Selecting a crystal by band gap from among crystals of space group Fd-3m

Which of the 13 crystals of space group Fd-3m has a band gap of 2.26 eV, to within 0.10 eV? The band gap is calculated for one candidate at a time with PBEsol in CP2K. Before these calculations, all structures had been relaxed with r2SCAN. Below, the candidates are listed together with their mean atomic mass, which is known beforehand.

| candidate | mean atomic mass (u) |
|---|---|
| Lu2Ti2O7 | 50.7 |
| Nb2CN | 53.0 |
| NaTaO3 | 50.4 |
| Sc2Sn2O7 | 39.9 |
| TaTlO3 | 86.7 |
| Sc2Zr2O7 | 34.9 |
| Lu2Hf2O7 | 74.4 |
| LiTaO3 | 47.2 |
| Os2Bi2O7 | 82.8 |
| Lu2Zr2O7 | 58.6 |
| KTaO3 | 53.6 |
| Pd | 106.4 |
| La2AsN | 91.7 |

Earlier results for crystals of space group Fd-3m show that those with a higher mean atomic mass mostly have a smaller band gap, and this guides the choice of the next candidate.

The calculation for La2AsN, the first candidate, yields a band gap of 0.00 eV. The result lies below the target. We therefore move to a lower mean atomic mass and try KTaO3 (53.6 u), which gives 3.36 eV. A linear estimate from the last two results suggests a mean atomic mass of roughly 66.1 u. The nearest remaining candidate is Lu2Zr2O7, at 58.6 u, which yields 2.23 eV. This is the crystal the search was looking for, so it ends here.